### Screening crystals that contain silicon by band gap

Among 10 crystals that contain silicon, which one reaches a band gap of 2.901 eV, within 0.200 eV? We calculate the band gap with HSE06@PBE in GPAW, candidate by candidate. The geometries come from an earlier relaxation with PBE.

For each candidate, the mean atomic mass is already known:

```json
[
  {"candidate": "ZnSiCl6 (R-3)", "mean atomic mass (u)": 38.3},
  {"candidate": "Si3Ge (R3m)", "mean atomic mass (u)": 39.2},
  {"candidate": "Si2GeSn3Se12 (P1)", "mean atomic mass (u)": 79.6},
  {"candidate": "MgSiO3 (C2/c)", "mean atomic mass (u)": 20.1},
  {"candidate": "Si4GePbN8 (R3m)", "mean atomic mass (u)": 36.0},
  {"candidate": "SiSn3O8 (P2/m)", "mean atomic mass (u)": 42.7},
  {"candidate": "HfSi2Ge2SnN8 (Pm)", "mean atomic mass (u)": 43.6},
  {"candidate": "SiGeSn4N8 (Pm)", "mean atomic mass (u)": 49.1},
  {"candidate": "ZrSiGeO6 (P2)", "mean atomic mass (u)": 32.0},
  {"candidate": "Si7Sn (P-43m)", "mean atomic mass (u)": 39.4}
]
```

The trend holds within crystals that contain silicon. Earlier results link a higher mean atomic mass to a smaller band gap in most cases. So the mean atomic mass guides the choice.

We calculate ZrSiGeO6 first. Its band gap is 6.180 eV.

Above the target, so we move to a higher mean atomic mass. SiGeSn4N8 (49.1 u) yields 1.858 eV.

Drawing a straight line through the last two results gives about 45.0 u for the mean atomic mass. Of those left, HfSi2Ge2SnN8 (43.6 u) is nearest: 2.978 eV.

This is the crystal we wanted. No further candidates are needed.